Goal: a volume per atom of 11.93 Å³ (within 0.02 Å³) for MnFe2Ni5Pt4 (Pmm2), reached by changing the biaxial strain in the (100) plane. Calculations were done with LDA in the unnamed plane-wave code. The possible settings were -2, -1, 0, +1 and +2 %, and runs were restricted to these.

The first run, at 0 %, gave 12.06 Å³. Because stretching a crystal usually gives it more volume and the last result was too high, the next setting followed directly: -2 %. Its run gave 11.87 Å³.

A linear estimate from the last two runs gave about -1.4 %. At -1 %, the nearest available setting, the result was 11.97 Å³. We found no setting that hit 11.93 Å³ within the tolerance. The neighbouring settings -2 % and -1 % fell on either side of it, and the closer result came from -1 %, at 11.97 Å³. A straight line through both results crossed the target near -1.4 %.